This search looks for the strain along [001] under uniaxial stress at which the volume per atom of WMoSe4 (Pmmn) equals 18.897 Å³, to within 0.030 Å³. All runs are done with GFN1-xTB in tblite 0.8.0. Runs can only be done at -4.5, -3, -1.5 and 0 %.

A first run at 0 % gives 19.331 Å³. The current result is too high, and stretching a crystal usually gives it more volume. The search therefore continues with −1.5 %, which gives 19.116 Å³. A straight line through the last two points crosses the target at about −3.0 %. Of the available settings, −3 % is nearest. It gives 18.903 Å³. This result is close enough to the target, so no further run is needed.